### Selection from crystals of four elements by bulk modulus

Calculations with PBE in the unnamed code were performed for one candidate at a time, to identify which of 9 crystals of four elements has a bulk modulus of 147.53 GPa within 6.00 GPa.

The table below lists the mean nearest-neighbour distance of each candidate as known from earlier calculations.

| candidate | mean nearest-neighbour distance (Å) |
|---|---|
| Mg3ZnHg2S6 (P3m1) | 2.4644 |
| AlGa3In4O12 (R3) | 1.9862 |
| Ti2SnPb3O9 (P4mm) | 2.0348 |
| SrZrAg2Se4 (Cmm2) | 2.6889 |
| YScAl2O6 (P-3m1) | 1.9371 |
| Na2LiCu3Cl6 (P31m) | 2.3961 |
| Ba2LaSbO6 (R-3) | 2.2120 |
| WMoSi2Ge2 (Cmmm) | 2.6442 |
| La2SbBrF2 (P4mm) | 2.7809 |

Earlier results for crystals of four elements show that those with a larger mean nearest-neighbour distance mostly have a lower bulk modulus. This trend guided the choice of candidates.

For Ti2SnPb3O9, the first candidate, the calculated bulk modulus is 68.47 GPa. This is below the target, so a crystal with a smaller mean nearest-neighbour distance was chosen next: YScAl2O6, whose mean nearest-neighbour distance is 1.9371 Å. It gives 181.87 GPa. Connecting the last two results by a straight line gives a mean nearest-neighbour distance of about 1.9667 Å for the target. The next candidate, AlGa3In4O12 (1.9862 Å), gives 160.04 GPa. The search was stopped after three runs. According to the results so far and the rule used to select candidates, the sought crystal should have a mean nearest-neighbour distance in the range 1.9862 Å to 2.0348 Å. No untried candidate lies in this range, and the closest value obtained was 160.04 GPa, for AlGa3In4O12.